We want the strain along [010] under uniaxial stress at which FeCoNi2B2 (Fmm2) has a maximum atomic spin moment of 1.769 μB, give or take 0.020 μB, and find it with PBEsol in Quantum ESPRESSO. The runs are restricted to -2.4, -1.2, 0, +1.2 and +2.4 %. No other settings can be used.

We start at 0 %, which gives 1.839 μB. The value is too high, but one run alone does not tell us which way to move. A second run at +2.4 % gives 1.988 μB. From a straight line through the last two runs, the target should lie near −1.1 %. A run at −1.2 %, the nearest setting on offer, gives 1.757 μB. The result lies within the tolerance, which ends the search after three runs.